Our aim was to find a candidate among 10 films with (010) faces with an electron affinity within 0.08 eV of 4.02 eV. The calculations were done one crystal at a time in GPAW with PBEsol. Earlier calculations give us the band gap of each candidate, listed in the following table.

```
candidate         crystal structure    film  band gap (eV)
Sc2Sb2Te5Se(010)                 Cm   4.0 Å           0.92
BaAg2SnSe4(010)                I222  11.1 Å           0.93
Al4AsP3(010)                     Cm   9.8 Å           0.84
ZrHfO4(010)                  P2_1/m   5.2 Å           2.99
BiF3(010)                      Pnma  10.8 Å           4.56
RbK5Cl6(010)                   C2/m  13.4 Å           4.40
AlGa4As5(010)                    Cm   4.0 Å           1.60
BeCd4Te3Se2(010)                 Cm   6.5 Å           1.66
Ba2LaSbO6(010)                 C2/m   6.1 Å           2.01
Si3Ge4C(010)                     Cm   3.8 Å           0.48
```

Earlier results for films with (010) faces show that those with a larger band gap mostly have a smaller electron affinity. We used this to guide which candidate to try.

The first candidate is Al4AsP3(010), and its electron affinity comes out as 4.78 eV. The result is too high. Ba2LaSbO6(010), with a band gap of 2.01 eV, is a candidate with a larger band gap, and it gives 2.54 eV. From a straight line through the last two results, the target lies at a band gap of about 1.24 eV. The nearest candidate left is BaAg2SnSe4(010), with 0.93 eV, giving 4.17 eV. The value is above the target, so we picked AlGa4As5(010), which has a larger band gap (1.60 eV). Its result is 3.74 eV. So the search stops here. To reach the target of 4.02 eV, the band gap would need to lie between 0.93 eV and 1.60 eV, judging from our results and the rule behind the search. None of the untried candidates has a band gap in that window. The nearest result came from BaAg2SnSe4(010), at 4.17 eV.